# Determination of the strain along [11-20] under uniaxial stress that yields a prescribed volume per atom in Li2ZrN2 (P-3m1)

The strain along [11-20] under uniaxial stress at which the volume per atom of Li2ZrN2 (P-3m1) reaches 10.022 Å³, within 0.010 Å³, is sought here by calculations with PET-OMat-S+D3(BJ) in UPET. The settings considered here are restricted to -1.5, 0, +1.5 and +3 %.

At 0 %, a value of 9.835 Å³ is obtained.

It is known that stretching a crystal usually gives it more volume. With the current value too low, the calculation was therefore repeated at +1.5 %, which yielded 9.927 Å³.

A straight line through the last two runs reaches the target at about +3.0 %. The nearest available setting, +3 %, gives 10.020 Å³.

This lies within the tolerance, and the search was concluded after three runs.